**Screening films that contain indium by ionisation energy**

The goal here is to find, among 11 films that contain indium, one with an ionisation energy of 5.11 eV, within 0.03 eV. Candidates were calculated one after another with PBE in GPAW 26.7.0. Structures were relaxed with r2SCAN first, and the properties were then calculated on those fixed structures with a different method. Earlier calculations give the following values of band gap for the candidates.

| candidate | crystal structure | film | band gap (eV) |
|---|---|---|---|
| InCl(001) | Cmcm | 9.0 Å | 1.95 |
| InAlN2(100) | Pna2_1 | 8.6 Å | 1.02 |
| InAs(110) | zinc blende | 6.4 Å | 0.52 |
| AlGaIn2P4(010) | Cm | 8.1 Å | 1.44 |
| InN(10-10) | wurtzite | 9.3 Å | 0.41 |
| InP(11-20) | wurtzite | 4.2 Å | 2.06 |
| AlGaInAs3(11-20) | P3m1 | 8.2 Å | 1.21 |
| Al2InAs3(11-20) | P3m1 | 6.2 Å | 0.50 |
| CuInS2(110) | I-42d | 9.7 Å | 0.67 |
| In3As2N(100) | I-4m2 | 4.1 Å | 0.30 |
| In3SbP2(010) | Imm2 | 12.9 Å | 0.47 |

Earlier data on films that contain indium point the way here. Those with a larger band gap mostly show a higher ionisation energy. First in line is In3As2N(100). Its ionisation energy is 4.55 eV. The result lies below the target. We therefore moved to a larger band gap and tried AlGaIn2P4(010) (1.44 eV), which gives 5.34 eV. A straight-line estimate through the last two results lands at a band gap of about 1.11 eV. Since InAlN2(100), at 1.02 eV, is closest among the rest, it was run next and gave 5.24 eV. The last two results, joined by a straight line, suggest a band gap of about 0.47 eV. The nearest candidate still available is In3SbP2(010) at 0.47 eV. It gives 4.60 eV. Since the value is too low, the next candidate should have a larger band gap. That is CuInS2(110), at 0.67 eV, and it yields 5.09 eV. That settles it. This crystal is the one looked for, after five runs in total.